Aim of this series: pick out, from 10 crystals that contain titanium, a crystal with a formation energy of -0.7283 eV/atom within 0.0900 eV/atom, calculating one candidate at a time with PBEsol in GPAW. The mean nearest-neighbour distance of each candidate was already known from earlier calculations:

```
candidate            mean nearest-neighbour distance (Å)
Ti2NClF2 (Pmmm)                                     2.07
TiCd2 (P6_3/mmc)                                    2.83
Ti3Al2MoN2 (P3m1)                                   2.25
TiBeSi (P6_3/mmc)                                   2.30
TiTaAlC (P-3m1)                                     2.31
KLaTi2O6 (P4/mmm)                                   2.10
TiAl3 (P4/mmm)                                      2.77
TiInAgPd (F-43m)                                    2.79
Ti3Co3Si2Sn (P-62m)                                 2.39
Ti4ZnPbC2 (P-6m2)                                   2.31
```

Previous results for crystals that contain titanium had shown that the formation energy was mostly higher where the mean nearest-neighbour distance was larger. This was used to pick candidates.

First candidate: Ti2NClF2. Its formation energy came out as -2.3372 eV/atom. Below target, so the search went to Ti3Co3Si2Sn, whose mean nearest-neighbour distance of 2.39 Å is larger. Result: -0.6665 eV/atom. That matched the target of -0.7283 eV/atom within the tolerance, and the search among crystals stopped here.